Using PBEsol in VASP 6.6.1, we determine at which biaxial strain in the (100) plane the density of states near the Fermi level of MnN (I4/mmm) comes to 0.565 states/eV per atom, within 0.004 states/eV per atom. Calculations are available only at the following settings: -2, -1, 0, +1 and +2 %.

A first calculation at 0 % yields 0.543 states/eV per atom. The value is below the target. One run alone does not show the direction, so we try -1 % next and obtain 0.567 states/eV per atom.

This is within the tolerance, so the search ends here. Between the calculated points, an interpolation places exactly 0.565 states/eV per atom at roughly -0.92 %.